**How the strain along [0001] under uniaxial stress is chosen to give NbB2 (P6/mmm) a wanted volume per atom**

For NbB2 (P6/mmm), a volume per atom of 9.14 Å³ is wanted, with a tolerance of 0.01 Å³. The strain along [0001] under uniaxial stress is changed from run to run, and the volume per atom is calculated each time with PBEsol in VASP. Runs are restricted to a fixed set of settings, namely -2, -1, 0, +1 and +2 %.

A value of 9.09 Å³ is found in the first run, which is made at 0 %. So far the result is too low. It is known that stretching a crystal usually gives it more volume. Accordingly, +2 % is tried next, and 9.18 Å³ is obtained. By a linear estimate through the last two points, about +1.1 % would be needed. The run is therefore made at +1 %, the nearest available setting, and gives 9.14 Å³. The target is therefore met within the tolerance, and the search ends here after three runs.